For InSb (zinc blende), the strain along [110] under uniaxial stress is sought at which the transverse strain equals -0.3 % to within 0.1 %. The calculations employ PBE+D3 and were run in CP2K. Runs are possible at -2, -1, +1 and +2 % and at no other settings.

The initial run was made at -1 % and produced 0.3 %. It is established that a crystal that is stretched in one direction usually shrinks across it. Given that the value so far is too high, the next setting to examine is +2 %, and its result is -0.6 %. A linear estimate from the last two results places the target at about +1.0 %. The run was made at +1 %, the closest setting available, and yielded -0.3 %. This lies within the tolerance of the target, and the search is concluded after three runs.